**Finding a target longitudinal speed of sound among crystals of space group Cm**

This memo tracks a search through 8 crystals of space group Cm for a longitudinal speed of sound of 4.50 km/s, within 0.09 km/s. Each candidate is run separately with PET-OMat-S in UPET 0.3.1.

Earlier calculations give the following mean nearest-neighbour distance for each candidate.

```
candidate,mean nearest-neighbour distance (Å)
YSc4InN6,2.264
NbVW2Si5,2.638
Al3Ga3Sb4As2,2.562
TaNbW2Si5,2.578
Al6NiPt3Ru2,2.586
Al4BiSb3,2.709
Hf2NbVN4,2.137
Si5Ge3SnC3,2.057
```

Among crystals of space group Cm, those with a larger mean nearest-neighbour distance mostly have a lower longitudinal speed of sound, judging by earlier results. That shapes which candidate we try.

Starting with Hf2NbVN4, we get a longitudinal speed of sound of 6.21 km/s.

The result is above target, so a larger mean nearest-neighbour distance is called for. Al3Ga3Sb4As2 has 2.562 Å and comes out at 4.44 km/s.

This crystal fits the requirement, which wraps up the search after two runs.